**Share of As replaced by Sb needed for a target mean nearest-neighbour distance in InAs (zinc blende)**

The question is which share of As replaced by Sb brings the mean nearest-neighbour distance of InAs (zinc blende) to 2.7315 Å, within 0.0100 Å. It is answered with CHGNet 0.3.0 in the chgnet package. Values are available at 0, 25, 50, 75 and 100 %. Other settings have no entries.

The search begins at 75 %, with a result of 2.7575 Å.

The result is above the target. A second run at 50 % shows the direction. It gives 2.7279 Å. This is within the tolerance. The search ends here.